At which biaxial strain in the (010) plane does the in-plane stress of Bi2Sb2Te3S3 (Cm) reach −0.738 GPa, within 0.100 GPa? Calculations with PBE+D3(BJ) in VASP are used to find out. No setting other than -2, -1, +1 and +2 % is available for a run.

A first calculation at −2 % yields −1.567 GPa. The current result is too low, and more stretching needs more tensile stress. This points to −1 % as the next setting. The run there gives −0.728 GPa.

With −0.728 GPa at −1 %, the requirement is satisfied. In total, two runs were made. Interpolation between the runs gives about −1.01 % for a value of exactly −0.738 GPa.